For Ag3Sn (P-6m2), the pressure is sought that gives a density of 10.37 g/cm³, with a tolerance of 0.04 g/cm³. All runs use LDA in VASP. The protocol allows calculations at 0, 2.5, 5, 7.5 and 10 GPa and at no intermediate or further settings.

First setting: 0 GPa. Result: 10.13 g/cm³. The current result is too low. It is known that pressure raises the density, so the search moves to 5 GPa, where the value is 10.57 g/cm³. A straight line through the last two runs reaches the target at about 2.7 GPa. The nearest available setting is 2.5 GPa, which gives 10.36 g/cm³. The value is within the tolerance, which ends the search after three runs.

Each of the runs described is set out in the table that follows, in the order performed.

```
pressure (GPa)  density (g/cm³)
0                         10.13
5                         10.57
2.5                       10.36
```